The question addressed is which biaxial strain in the (10-10) plane brings the band gap of Si3N4 (P31c) to 4.49 eV, within 0.01 eV. Answers are obtained from PBE calculations carried out in GPAW 26.7.0. Within this study, a crystal can be evaluated at -2.4, -1.6, -0.8 and 0 % only.

A first calculation is made at 0 % and returns 4.66 eV.

The initial calculation was made at an extreme setting and produced a value above the target. This leaves only settings on one side, and the search proceeds to -1.6 %, for which the result is 4.49 eV.

The target is reached at -1.6 %, where the calculated value is 4.49 eV.